## Finding the biaxial strain in the (001) plane that gives MnPt3O8 (C2/m) a chosen in-plane stress

For MnPt3O8 (C2/m), the aim is an in-plane stress of −3.95 GPa, within 0.40 GPa. The biaxial strain in the (001) plane is varied, and each setting is calculated with PBE in VASP. Runs can be carried out at -1.5, -0.75, +0.75 and +1.5 %, and at no other setting.

Starting at +0.75 %, the calculation returns 1.93 GPa. The value so far is too high. It is known that more stretching needs more tensile stress. The next run therefore uses −0.75 %, which gives −1.94 GPa. The last two runs define a straight line that meets the target at roughly −1.53 %. The setting −1.5 % lies closest to this. It gives −3.94 GPa. With this value the target is reached within the tolerance. The search is complete.